For Ge3N4 (P6_3/m), we look for the biaxial strain in the (11-20) plane that brings the density to 5.24 g/cm³, within 0.01 g/cm³. Each run uses HSE06 in VASP. We can only run calculations at 0, +1, +2 and +3 %, so those are the settings we have to work with.

We begin with 0 %, which gives 5.30 g/cm³.

Right now we are too high. Here the physics helps: stretching a crystal usually lowers its density. That points us to +1 %, which gives 5.24 g/cm³. We are within the tolerance now, so we can stop. In total it takes two runs.